Task: among 8 crystals that contain copper, find one with a longitudinal speed of sound of 4.01 km/s, within 0.06 km/s. I compute one candidate at a time, using PET-OMat-S in UPET.

The mean atomic mass is known in advance for all candidates:

<table>
<tr><th>candidate</th><th>structure</th><th>mean atomic mass (u)</th></tr>
<tr><td>Cu4Se3C4SN4</td><td>R3m</td><td>39.20</td></tr>
<tr><td>GdAlCu</td><td>P6_3/mmc</td><td>82.59</td></tr>
<tr><td>Al4CoCu3</td><td>P3m1</td><td>44.69</td></tr>
<tr><td>V2Cu2O7</td><td>C2/m</td><td>31.00</td></tr>
<tr><td>CuPd2Sb</td><td>P3m1</td><td>99.54</td></tr>
<tr><td>CoCu3</td><td>Pmm2</td><td>62.39</td></tr>
<tr><td>ZrTiCu</td><td>P4/nmm</td><td>67.55</td></tr>
<tr><td>NiCuAu2Sn2</td><td>Immm</td><td>125.60</td></tr>
</table>

I rely on a trend seen in earlier results for crystals that contain copper: a higher mean atomic mass usually means a lower longitudinal speed of sound.

Starting with NiCuAu2Sn2: 3.39 km/s. Too low a result was obtained, and the next candidate, CuPd2Sb, was picked for its lower mean atomic mass of 99.54 u. Its result is 3.70 km/s. The last two results, joined by a straight line, point to a mean atomic mass of about 73.48 u. I pick ZrTiCu, at 67.55 u, and get 4.83 km/s. A linear estimate gives a mean atomic mass of about 90.76 u. Among the remaining candidates, GdAlCu is closest with 82.59 u. It gives 4.05 km/s. That is the crystal sought. I needed four runs to find it.